Picking a candidate from crystals of three elements by band gap

We are looking among 14 crystals of three elements for one with a band gap of 1.00 eV, give or take 0.20 eV. Candidates are calculated one by one with mBJ in VASP. The crystal structures had been relaxed beforehand with r2SCAN. We already have the mean atomic mass for all candidates, as shown in the table.

```
candidate         structure  mean atomic mass (u)
AgPN2                 I-42d                    42
AlGa5N6                P31m                    38
NbBiO4                 Cmmm                    61
Al2TeSe4               I4/m                    71
V2Pb3O8                  C2                    65
Y2Ti2O7               Fd-3m                    35
SiSn3O8                 R-3                    43
Si2Ge9Sn                 Cm                    69
ScTlSe2                R-3m                   102
SnSiO4                   Cc                    35
ZrHfO4                   Pc                    56
SrHfO3     cubic perovskite                    63
ZrPtGe         half-Heusler                   120
Cd4SeS3                  Pm                    78
```

Earlier work on crystals of three elements gives a useful rule of thumb: higher mean atomic mass, mostly smaller band gap. That is what steers the next pick.

The first candidate is Al2TeSe4, and its band gap comes out at 1.87 eV. Above target, so on to Cd4SeS3, where the mean atomic mass is higher (78 u). It gives 2.28 eV. The result for Cd4SeS3 moved away from the target, against the rule of thumb, so mean atomic mass is clearly not the whole story. We carry on. Since the value is too high, we try ScTlSe2, which has a higher mean atomic mass of 102 u. Result: 1.13 eV. This is the crystal we were looking for, so the search stops after three runs.